Screening crystals that contain indium for a target minimum direct gap

This search looks for a minimum direct gap of 1.11 eV, within 0.09 eV, among 11 crystals that contain indium. Each candidate is calculated in turn, using r2SCAN+rVV10 in VASP. Before these calculations, all structures had been relaxed with r2SCAN.

Known mean atomic mass of each candidate:

| candidate | mean atomic mass (u) |
|---|---|
| Sc3AlInN5 (Cm) | 34.7 |
| ScGaIn2O6 (P-6m2) | 44.0 |
| InAgS2 (I-42d) | 71.7 |
| AlGaIn2Sb4 (Cm) | 101.7 |
| Al2In6AsP7 (P3m1) | 64.7 |
| AlIn3Sb4 (P3m1) | 107.3 |
| Sr2InPO6 (P4/mmm) | 41.7 |
| InTlTe2 (I4/mcm) | 143.6 |
| Sc3GaInN5 (R3m) | 38.9 |
| Sc2Ga2InN5 (Immm) | 41.4 |
| CaInBr3 (Pnma) | 78.9 |

In earlier results for crystals that contain indium, the mean atomic mass and the minimum direct gap mostly move in opposite directions. A higher mean atomic mass points to a smaller minimum direct gap. This guides the search.

Candidate 1 is CaInBr3, with a result of 3.17 eV.

Too high. We pick a candidate with a higher mean atomic mass, InTlTe2 (143.6 u). The result is 1.06 eV.

This crystal is the match. The search took two runs.